My goal was to find, among 12 crystals of space group P31m, one whose shear modulus comes to 136.7 GPa within 5.0 GPa. I ran PET-MAD-S 1.6 calculations in UPET 0.3.1 for one candidate at a time. Earlier calculations give the mean nearest-neighbour distance for each candidate, as follows:

```
candidate,mean nearest-neighbour distance (Å)
HfMoC,2.17
Mg3TeS2,2.50
AlB2Sb3P6,2.21
In5BN6,1.91
Ga6As5N,2.24
Al2GaB3N6,1.65
TaNbC,2.18
HfSn5C6,2.18
B6P5N,1.81
AlB5P5N,1.84
Sc2AlGa3As6,2.48
Al5GaAs6,2.46
```

The choice was guided by earlier results on crystals of space group P31m: those with a larger mean nearest-neighbour distance mostly have a lower shear modulus.

The first candidate was HfSn5C6. Its shear modulus is 75.3 GPa.

As the last result was too low, the search moved to a smaller mean nearest-neighbour distance and took AlB5P5N (1.84 Å), giving 133.2 GPa.

So this is the crystal I was looking for, and I stopped after two runs.